# Finding the pressure at which HfWS5 (I4mm) reaches a target density

Using PET-OMAD-S in UPET, we search for the pressure at which the density of HfWS5 (I4mm) equals 3.947 g/cm³ to within 0.010 g/cm³. In answering this, we are restricted to the settings at which a run can be made, namely 0, 1, 2 and 3 GPa.

The search opens with a run at 0 GPa, which gives 3.660 g/cm³.

We know that pressure raises the density. With the current value too low, this points us toward 2 GPa, and the run there gives 3.838 g/cm³.

By a linear estimate from the last two runs, the target should lie at about 3.2 GPa. The run at 3 GPa, the nearest setting available, gives 3.954 g/cm³.

That falls within the tolerance, so no further runs are needed, and the search is complete after three runs.